## Reaching a chosen volume per atom in Si3N4 (P31c) by adjusting the strain along [0001] under uniaxial stress

The target is a volume per atom of 10.435 Å³ (within 0.004 Å³) for Si3N4 (P31c). Calculations with PET-MAD-S 1.6 in UPET locate the required strain along [0001] under uniaxial stress. The accessible settings are limited to -1.5, -1, -0.5 and 0 %.

The first run, at -1.5 %, gives 10.348 Å³. Because stretching a crystal usually gives it more volume, a result that is too low points to -0.5 % as the next setting. This run gives 10.405 Å³. The linear estimate from the last two runs is about +0.03 %. At 0 %, nearest to it, the result is 10.434 Å³. The result agrees with the target of 10.435 Å³ within the tolerance, and the search is complete.